The biaxial strain in the (110) plane that gives TiRu (CsCl type) a chosen electron mean free path at 300 K

For TiRu (CsCl type), the electron mean free path at 300 K depends on biaxial strain in the (110) plane. The aim is a value of 33.36 nm, within 0.20 nm. The calculations are done with PBEsol in the unnamed code. The settings at which a calculation may be performed are restricted to 0, +1, +2 and +3 %.

A first calculation at 0 % gives 34.11 nm.

The first value was too high. It came from a setting at the end of the range. Every other setting lies on the same side. We try +1 % and get 33.23 nm.

The target is 33.36 nm, and this is within the tolerance. We stop here.

Between the runs, the value 33.36 nm is reached at roughly +0.85 %. This comes from interpolation.